The aim here is to find the pressure at which the volume per atom of InAuSeS (R3m) reaches 20.0 Å³, within 0.1 Å³. Calculations with PBE in VASP provide the answer. Because runs can only be performed at 0, 2, 4 and 6 GPa, the question comes down to choosing among these settings.

The search begins at 0 GPa, where the result is 21.4 Å³. So far the result is too high. Physics offers a guide here: pressure lowers the volume per atom. Following that hint, the next run uses 2 GPa and yields 20.9 Å³. A straight line through the last two runs reaches the target at about 5.6 GPa. The nearest available setting is 6 GPa, which gives 20.0 Å³. With that, the target of 20.0 Å³ is met within the tolerance, and three runs turned out to be enough.